This search covers 15 films with (100) faces that contain nitrogen. The goal is a density of states near the Fermi level of 0.31 states/eV per atom, within 0.02 states/eV per atom. Each candidate is calculated in turn with r2SCAN in VASP 6.6.1. The table below lists the mean nearest-neighbour distance of each candidate. These values come from earlier calculations.

```json
[
  {"candidate": "Ti5MoN6(100)", "crystal structure": "C2/m", "film": "8.9 Å", "mean nearest-neighbour distance (Å)": 2.05},
  {"candidate": "Ti2VMoN2(100)", "crystal structure": "Imm2", "film": "8.0 Å", "mean nearest-neighbour distance (Å)": 1.98},
  {"candidate": "ZrTi2N3(100)", "crystal structure": "C2/m", "film": "6.5 Å", "mean nearest-neighbour distance (Å)": 2.10},
  {"candidate": "Ta2W2CN3(100)", "crystal structure": "Imm2", "film": "4.4 Å", "mean nearest-neighbour distance (Å)": 2.07},
  {"candidate": "Nb2CN(100)", "crystal structure": "Imm2", "film": "8.9 Å", "mean nearest-neighbour distance (Å)": 2.14},
  {"candidate": "CaN2(100)", "crystal structure": "I4/mmm", "film": "5.3 Å", "mean nearest-neighbour distance (Å)": 1.63},
  {"candidate": "Nb3MoCN2(100)", "crystal structure": "I4mm", "film": "4.4 Å", "mean nearest-neighbour distance (Å)": 2.11},
  {"candidate": "Au4IN(100)", "crystal structure": "I-4m2", "film": "10.8 Å", "mean nearest-neighbour distance (Å)": 2.19},
  {"candidate": "Ta3WN4(100)", "crystal structure": "Imm2", "film": "5.8 Å", "mean nearest-neighbour distance (Å)": 2.10},
  {"candidate": "La2BiN(100)", "crystal structure": "P4/nmm", "film": "7.2 Å", "mean nearest-neighbour distance (Å)": 2.59},
  {"candidate": "TaWN2(100)", "crystal structure": "Imm2", "film": "7.2 Å", "mean nearest-neighbour distance (Å)": 2.13},
  {"candidate": "ZrTiN(100)", "crystal structure": "Pmn2_1", "film": "6.3 Å", "mean nearest-neighbour distance (Å)": 2.04},
  {"candidate": "Ti5VN6(100)", "crystal structure": "C2/m", "film": "6.3 Å", "mean nearest-neighbour distance (Å)": 2.04},
  {"candidate": "WMoN(100)", "crystal structure": "I-4m2", "film": "8.5 Å", "mean nearest-neighbour distance (Å)": 2.09},
  {"candidate": "ZrHf5N6(100)", "crystal structure": "C2/m", "film": "20.3 Å", "mean nearest-neighbour distance (Å)": 2.21}
]
```

Among films with (100) faces that contain nitrogen, a larger mean nearest-neighbour distance usually goes with a lower density of states near the Fermi level. The search uses this to pick the next candidate.

Candidate one is CaN2(100). Its calculated density of states near the Fermi level is 0.61 states/eV per atom.

The value is too high. The next crystal, Ti2VMoN2(100), has a larger mean nearest-neighbour distance of 1.98 Å. The result is 0.81 states/eV per atom.

Ti2VMoN2(100) did not follow the tendency. Its result is further from the target. The mean nearest-neighbour distance is not the whole story, and the search goes on. With the result above the target, we turned to La2BiN(100), whose mean nearest-neighbour distance of 2.59 Å is larger, and found 0.26 states/eV per atom.

The value falls short of the target. The search moves to a smaller mean nearest-neighbour distance. ZrHf5N6(100) has 2.21 Å and gives 0.30 states/eV per atom.

This matches the target of 0.31 states/eV per atom within the tolerance. The search ends with this crystal.